My goal was a mean nearest-neighbour distance of 2.001 Å for LaYAl2O6 (P4/mmm), within 0.001 Å, by adjusting the pressure. I did the calculations in VASP at the r2SCAN level. I can't choose the setting freely. The runs can be done at 0, 1.5, 3 and 4.5 GPa and at no other values.

I started at 1.5 GPa and got 2.005 Å.

The last result was too high, and since pressure usually brings the atoms closer together, 4.5 GPa was the sensible next setting. That run gave 1.997 Å.

Following a straight line through the last two results, I expected the target near 3.0 GPa. So I tried 3 GPa, the nearest setting, and got 2.001 Å.

This is close enough to 2.001 Å, and the search ended with that run.